Finding the biaxial strain in the (001) plane that gives K2TaNbO6 (Amm2) a chosen band gap

For K2TaNbO6 (Amm2), we search for the biaxial strain in the (001) plane that brings the band gap to 3.18 eV, accepting any result within 0.01 eV. All runs use HSE06 in VASP. The structures were not relaxed with the method used for these calculations. They come from an earlier relaxation with PBEsol. Runs are available at -1.5, -0.75, 0, +0.75 and +1.5 % and at no other settings.

At 0 %, the starting point, the calculation yields 3.11 eV.

The value lies below the target. One point does not show the direction of change, so we try -1.5 % next and get 3.24 eV.

The linear estimate from the last two runs is about -0.81 %. The nearest setting we can use is -0.75 %, and it gives 3.18 eV.

With this result inside the tolerance, we stop after three runs.